Runs with MACE-MPA-0 in MACE are to find the share of Ga replaced by Al at which the lattice parameter a of Ga5InN6 (Cm) is 12.0888 Å, within 0.0200 Å. Only 0, 40, 60, 80 and 100 % are available as settings.

At 60 % the result is 11.9327 Å. The result is too low. To find the direction, a run at 0 % follows: 12.1006 Å. That meets the target of 12.0888 Å within tolerance after two runs. Search complete. Interpolated between the runs, the setting for exactly 12.0888 Å is about 4.2 %.